The minimum direct gap of GaBO3 (R-3c) depends on the biaxial strain in the (0001) plane. Using PBE in CP2K, we search for the setting that brings it to 4.118 eV, within 0.050 eV. Runs are available at -3, -1.5, 0, +1.5 and +3 % and at no other settings.

Starting at 0 %, the value comes out as 3.718 eV. This is too low. Since a single run does not show in which direction to proceed, a second run is made at -3 %. It gives 4.132 eV. Since this is within the tolerance, the search is complete.